## Exercise: setting the lattice parameter a of InGeBiTe4 (I-4m2) by changing the pressure

We want to know at which pressure the lattice parameter a of InGeBiTe4 (I-4m2) comes to 5.985 Å, allowing 0.010 Å either way. PBEsol calculations in CP2K will tell us. You can only run the calculation at the following settings: 0, 2, 4, 6 and 8 GPa.

We start at 0 GPa and get 6.144 Å. We move to 2 GPa, since the value so far is too high and pressure usually shortens the lattice parameters. This run gives 6.061 Å.

Fitting a straight line through the last two runs gives about 3.8 GPa for the target. The next run is therefore at 4 GPa, the nearest available setting, and gives 5.991 Å. That meets the target of 5.985 Å within the tolerance, and the search ends.

Here are all of these runs together, in the order we carried them out.

| pressure (GPa) | a (Å) |
|---|---|
| 0 | 6.144 |
| 2 | 6.061 |
| 4 | 5.991 |